For CuPt (R-3m), the biaxial strain in the (0001) plane is sought at which its volume per atom comes to 13.91 Å³, within 0.02 Å³, by means of PET-MAD-S 1.6 calculations performed with UPET 0.3.1. Calculations are available only at -1, 0, +1 and +2 %, so the answer can be given only in terms of these settings.

The first run, at 0 %, gives 13.60 Å³.

The value obtained so far is too low, and since stretching a crystal usually gives it more volume, the next run was placed at +2 %, which gave 13.90 Å³. This falls within the tolerance around the target of 13.91 Å³, so the search closes after two runs.